At what strain along [0001] under uniaxial stress does the minimum direct gap of MgCd5S6 (P31m) come to 1.85 eV, give or take 0.01 eV? This search answers the question with r2SCAN calculations run in VASP. Runs are available at 0, +1, +2 and +3 % and at no other settings.

Starting at +2 %, we get a result of 1.89 eV.

The result is too high, but a single run says nothing about which way to go. A second run at +1 % gives 1.94 eV.

From the last two results, a linear estimate places the target at roughly +2.8 %. The run at +3 %, the nearest available setting, yields 1.85 eV.

That meets the target: at +3 % the result is 1.85 eV, found after three runs.

For reference, the runs are listed below in the order in which they were made.

\begin{tabular}{lr}
\hline
strain (\%) & minimum direct gap (eV) \\
\hline
2 & 1.89 \\
1 & 1.94 \\
3 & 1.85 \\
\hline
\end{tabular}